The question was at which share of In replaced by Pb the lattice parameter c of InSb (wurtzite) would come to 7.9257 Å, with a tolerance of 0.0200 Å. Calculations with SevenNet-0+D3(BJ) in SevenNet 0.13.0 were used to answer it. Runs could be carried out only at 0, 5.56, 12.5 and 25 %.

A first run was made at 5.56 %. It gave 7.6480 Å. Because the value was too low and one run could not tell the direction, the next run was placed at 0 %. It gave 7.6198 Å. Because the last step went the wrong way, we ran the calculation at 12.5 % on the other side and obtained 7.6847 Å. The change was in the right direction but too small, so we went on to 25 % and obtained 7.9247 Å. This was close enough to the target, and we stopped the search at that point.

For reference, the runs described above are given below in the order in which they were performed.

```json
[
  {"share replaced (%)": 5.56, "c (Å)": 7.6480},
  {"share replaced (%)": 0, "c (Å)": 7.6198},
  {"share replaced (%)": 12.5, "c (Å)": 7.6847},
  {"share replaced (%)": 25, "c (Å)": 7.9247}
]
```